The question for Ge2Sb2Te3Se2 (Cm) is at which biaxial strain in the (001) plane its volume per atom reaches 33.52 Å³, within 0.10 Å³. We answer it with PBE calculations in VASP. We can run the calculation at 0, +1.5, +3 and +4.5 %, but not at settings between these values.

Our first calculation was done at +3 %. It gives 32.53 Å³.

Our current value was too low. Physics helps here: stretching a crystal usually gives it more volume. That fixes the side of the next setting, +4.5 %, and the run there gave 33.48 Å³. That result falls inside the tolerance, and the search ends after two runs.